This search looks for a density of states near the Fermi level of 0.490 states/eV per atom, within 0.030 states/eV per atom, among 14 crystals that contain tantalum. Each candidate is calculated in turn, using r2SCAN in VASP 6.6.1. The table lists the volume per atom of each candidate from earlier calculations.

```
candidate	structure	volume per atom (Å³)
HfTa2NbMo4	P4/mmm	16.98
Ti3TaAl2C2	P3m1	13.95
Ta2W3	Fmmm	16.66
BaTaAsO2	P4/mmm	17.98
HfTaGeO6	Imm2	10.23
Ta2WC3	P-3m1	10.89
Ta4Nb2N3	Cm	13.37
Ta2VMoC2	P3m1	12.78
Ta3GeSn2	P3m1	22.83
TaNbIr2	P4/mmm	15.88
TaSbS5	I4mm	34.22
Ta3Hg	Cu3Au type	18.29
TaSbSe5	I4mm	47.49
Ta2Al5Cu	P4/mmm	15.45
```

For crystals that contain tantalum, earlier results link the two properties. Those with a larger volume per atom mostly have a higher density of states near the Fermi level. The next candidate is chosen on this basis. Candidate 1 is Ti3TaAl2C2, with a result of 0.344 states/eV per atom. This is too low. So a crystal with a larger volume per atom is next: Ta3Hg, with 18.29 Å³. It gives 1.215 states/eV per atom. The last two results give a linear estimate: a volume per atom of about 14.68 Å³. Of the candidates left, Ta2Al5Cu is closest, at 15.45 Å³. It gives 0.480 states/eV per atom. This is the one that was looked for. The search stops after three runs.